For Ti2Ta2NbC5 (R3m) I wanted the strain along [1-100] under uniaxial stress at which the volume per atom reaches 10.83 Å³, within 0.01 Å³. I searched for it with PET-OMat-S calculations in UPET 0.3.1. Runs can be done at -3, -2, -1 and 0 % and at no other setting.

The search began at 0 %, with a result of 10.88 Å³. At this point the result was too high. It is known that stretching a crystal usually gives it more volume, and that told me which side to search on. The next setting was -2 %, with a result of 10.77 Å³. Following a straight line through the last two runs leads to about -0.9 %. The nearest available setting, -1 %, gave 10.83 Å³. Since this lies within the tolerance, no further runs were needed. The search took three runs in total.